# Matching a wanted minimum direct gap within crystals that contain silicon

Among 14 crystals that contain silicon, we look for a minimum direct gap of 0.8 eV within 0.1 eV, calculating one candidate after another with PBEsol in GPAW 26.7.0. For each candidate, the volume per atom is known from earlier calculations and is shown below.

| candidate | volume per atom (Å³) |
|---|---|
| Cs2SiTe4 (P-1) | 42.2 |
| ZnCdSiO4 (Imma) | 10.9 |
| Mg2SiSnAs4 (I-4) | 25.4 |
| SiPbC2 (P6_3mc) | 14.0 |
| Si7Ge5 (Pmm2) | 21.2 |
| Mg2SiO4 (P-3m1) | 10.5 |
| Si10Ge5Sn (P1) | 21.7 |
| Si3SnO8 (P3m1) | 19.7 |
| HfSi2SnO8 (Pmmm) | 10.1 |
| Zn4SiS6 (Cc) | 19.2 |
| HfSi2GeO8 (Pmmm) | 9.6 |
| MgAg2SiTe4 (I-4) | 30.2 |
| CaTiSiO5 (C2/c) | 11.5 |
| Si4SnC5 (I-4m2) | 11.4 |

In earlier results for crystals that contain silicon, the volume per atom and the minimum direct gap mostly moved in opposite directions, with a larger volume per atom matching a smaller minimum direct gap. This informs which candidate comes next.

First, Si4SnC5: the result is 1.1 eV.

This is too high, so the next candidate has a larger volume per atom: SiPbC2, with 14.0 Å³. It gives 0.9 eV.

The result is close enough to 0.8 eV, and this crystal completes the search.